At which biaxial strain in the (100) plane does Cu4SiGeTe6 (Cm) have a volume per atom of 26.76 Å³? A deviation of up to 0.04 Å³ is accepted. The search uses MACE-MPA-0 calculations run in MACE. Runs are possible only at the following settings: -2.4, -1.6, -0.8 and 0 %.

A first run at 0 % gives 27.29 Å³. The last result was too high. It follows from physics that stretching a crystal usually gives it more volume. The search accordingly proceeds to −0.8 %. The run gives 27.03 Å³.

The last two results define a straight line. It meets the target near −1.63 %. The next run is at −1.6 %, the nearest available setting, and gives 26.77 Å³. The condition is fulfilled. No further runs are needed.